A target minimum direct gap among crystals that contain sulfur

Which of 14 crystals that contain sulfur has a minimum direct gap of 2.3 eV, within 0.1 eV? The minimum direct gap is calculated with r2SCAN+rVV10 in VASP 6.6.1, one candidate at a time. The crystal structures were relaxed beforehand with HSE06+D3. Each candidate's mean atomic mass, known beforehand, is given below.

\begin{tabular}{lr}
\hline
candidate & mean atomic mass (u) \\
\hline
SiS2 (P2\_1/c) & 30.74 \\
Bi2Te2S (R-3m) & 141.04 \\
H2C9S2N2Cl2 (P-1) & 16.07 \\
GaS (P6\_3/mmc) & 50.89 \\
Bi2S2O (P4/nmm) & 99.62 \\
As2Te2S (R-3m) & 87.42 \\
C4S3Cl4 (P-1) & 26.00 \\
HgS (P3\_221) & 116.33 \\
H2C4SN (P2\_1/c) & 12.02 \\
Mo4Se7S (R3m) & 80.72 \\
GaS (R-3m) & 50.89 \\
P2Te2S (R-3m) & 69.84 \\
WS2 (P6\_3/mmc) & 82.65 \\
MoS2 (R3m) & 53.36 \\
\hline
\end{tabular}

For crystals that contain sulfur, earlier results link a higher mean atomic mass to a smaller minimum direct gap in most cases, which helps pick the next candidate.

1. Bi2Te2S comes first. Its minimum direct gap is 0.5 eV.
2. Since the value is too low, MoS2 is tried next for its lower mean atomic mass of 53.36 u. It gives 1.9 eV.
3. A linear estimate from the last two results gives a mean atomic mass of about 28.31 u. The closest remaining candidate is C4S3Cl4, with 26.00 u. It gives 2.3 eV.

The result lies within the tolerance, so this is the crystal being sought.